Looking through point defects in crystals that contain nitrogen for the right defect formation energy

Which of the 12 point defects in crystals that contain nitrogen has a defect formation energy of 1.6 eV, give or take 0.2 eV? I checked one candidate at a time with MACE-MPA-0 calculations in MACE.

For each candidate, the outward shift of the neighbours is known from previous calculations:

```
candidate   crystal structure                                             defect  mean outward shift of neighbours (Å)
NbV2N3                  P-6m2                       Nb vacancy, cell of 23 atoms                                  0.04
Sc2GaIn2N5                R3m  Ga-on-In antisite (site 1 of 2), cell of 30 atoms                                 −0.09
NbN                 NiAs type                        N vacancy, cell of 35 atoms                                 −0.02
Sc5InN6                  Cmmm         Sc vacancy (site 1 of 3), cell of 23 atoms                                  0.13
Si5GeN8                    Pm          N vacancy (site 4 of 8), cell of 27 atoms                                 −0.08
Hf2Ti2CN3                R-3m                        C vacancy, cell of 31 atoms                                  0.10
Ga2InN3                  P3m1         Ga vacancy (site 4 of 4), cell of 35 atoms                                  0.37
Nb2N                    P-31m          N vacancy (site 1 of 2), cell of 26 atoms                                  0.02
Ge3N4                    P31c          N vacancy (site 4 of 4), cell of 27 atoms                                 −0.10
RuWN                   P4/nmm                       Ru vacancy, cell of 23 atoms                                 −0.08
Y3Sc2AlN6                P3m1          N vacancy (site 1 of 6), cell of 35 atoms                                  0.17
Sc3In2N5                 C2/m                       In vacancy, cell of 29 atoms                                  0.13
```

For point defects in crystals that contain nitrogen, previous results suggest that the outward shift of the neighbours and the defect formation energy mostly rise together. Candidates with a larger outward shift of the neighbours should therefore have a higher defect formation energy, and I chose on that basis.

The N vacancy in NbN came first and gave 1.9 eV.

Too high, so I picked the N vacancy in Si5GeN8, whose outward shift of the neighbours of −0.08 Å is smaller. Its result was 2.8 eV.

That moved away from the target. So for the N vacancy in Si5GeN8 the outward shift of the neighbours alone doesn't decide it. Since the result was too high, I moved to a crystal with a smaller outward shift of the neighbours, the N vacancy in Ge3N4 (−0.10 Å), and got 1.7 eV.

This one fits, and the search ended after three runs.